Goal: a formation energy of -0.41 eV/atom (within 0.01 eV/atom) for CoNiAs2 (Pmma), reached by changing the share of As replaced by P. Calculations were done with LDA in CP2K. Runs were only possible at 0, 25, 50, 75 and 100 %.

The search began at 100 %. The result was -0.54 eV/atom. After the first run at the end of the range gave too low a value, the only settings left were on one side of it. We ran 75 % next. The result was -0.47 eV/atom. From a linear estimate through the last two runs, the target lay at about 54 %. We ran the nearest available setting, 50 %, and got -0.40 eV/atom. That result met the target of -0.41 eV/atom, and no further runs were made.